**Screening crystals of space group R-3m for a target formation energy**

The question addressed is which of 15 crystals of space group R-3m reaches a formation energy of -1.359 eV/atom, within 0.080 eV/atom. The formation energy is obtained candidate by candidate from PBE calculations in VASP.

For each candidate, the mean nearest-neighbour distance is available from earlier calculations. The values are as follows.

```
candidate	mean nearest-neighbour distance (Å)
Al4CoRh	2.446
Hf2CO	2.275
Cu3AgO2	1.918
LiY3Cd2Pd2	2.907
MgZrN2	2.247
Zr3NbC4	2.312
MgAl2As2	2.584
HgPSe2	2.744
NbAgN2	2.240
Hf2PC	2.414
Sc7InN8	2.265
Ti2O3	1.821
Hf4MoN5	2.236
Zn2Ag3	2.798
CrFe3	2.486
```

Earlier results for crystals of space group R-3m show that those with a larger mean nearest-neighbour distance mostly have a higher formation energy. This guides the choice of candidates. Starting with Zr3NbC4, one obtains a formation energy of -0.857 eV/atom. This is too high, so a crystal with a smaller mean nearest-neighbour distance is taken next. The choice is Hf4MoN5, with a mean nearest-neighbour distance of 2.236 Å, and it gives -1.429 eV/atom. This crystal therefore meets the target of -1.359 eV/atom, and the search concludes after two runs.